Target: a mean nearest-neighbour distance of 2.1440 Å for TaVWN3 (Amm2), within 0.0020 Å, to be reached by adjusting the strain along [001] under uniaxial stress. Runs use PET-OMat-S in UPET. The settings open to us are limited to -2.4, -1.2, 0, +1.2 and +2.4 %.

Run one is at 0 % and gives 2.1599 Å. Current result too high, and stretching a crystal usually moves its atoms apart, so the search moves to -2.4 %. Result: 2.1430 Å. Close enough to 2.1440 Å, and the search stops here.